## Finding the biaxial strain in the (0001) plane that gives MnZnO3 (R32) a target in-plane stress

At which biaxial strain in the (0001) plane does the in-plane stress of MnZnO3 (R32) come to -7.7 GPa, within 1.0 GPa? To answer this, PBEsol calculations are run in the unnamed plane-wave code at several settings. Runs are available only at the following settings: -3, -1.5, +1.5 and +3 %.

At +1.5 %, the first calculation gives 5.1 GPa. The current result is too high. Since more stretching needs more tensile stress, the next setting is chosen on the side that corrects this, which is -3 %. It gives -10.9 GPa. A straight line through the last two runs reaches the target at about -2.1 %. The nearest available setting is -1.5 %, which gives -5.3 GPa. No available setting meets the tolerance. The neighbouring settings -3 % and -1.5 % give results on either side of -7.7 GPa, and of the two, -1.5 % comes closest with -5.3 GPa. Interpolating linearly between them places the target near -2.1 %.